**Search over pressure for a given minimum direct gap of ZrGeO4 (Cmmm)**

Which pressure brings the minimum direct gap of ZrGeO4 (Cmmm) to 1.345 eV, within 0.006 eV? Calculations with PBEsol, done in CP2K, settle this. The choice of setting is limited to 0, 1.5, 3, 4.5 and 6 GPa.

Start at 0 GPa. The run gives 1.257 eV.

The value from the first run is too low. That run used an extreme setting, so only one direction is left. We take 1.5 GPa next. The result is 1.286 eV.

A linear estimate from the last two runs gives about 4.6 GPa. The run is made at 4.5 GPa, the nearest setting. Result: 1.342 eV.

This matches 1.345 eV within the tolerance. The search stops after three runs.